Finding the biaxial strain in the (001) plane that gives NbCo6W (P4/mmm) its wanted density

The aim is to find the biaxial strain in the (001) plane at which NbCo6W (P4/mmm) attains a density of 10.988 g/cm³, to within 0.020 g/cm³. Calculations with r2SCAN in VASP provide the answer. We restrict the runs to 0, +1.2, +2.4 and +3.6 %, and no intermediate settings are computed.

At 0 %, the first calculation yields 11.401 g/cm³.

The value so far is too high. Since stretching a crystal usually lowers its density, the search moves to +1.2 %, which gives 11.255 g/cm³.

A linear estimate places the target at about +3.4 %. Taking the nearest available setting, +3.6 %, we obtain 10.988 g/cm³.

The value now falls within the tolerance, which ends the search after three runs.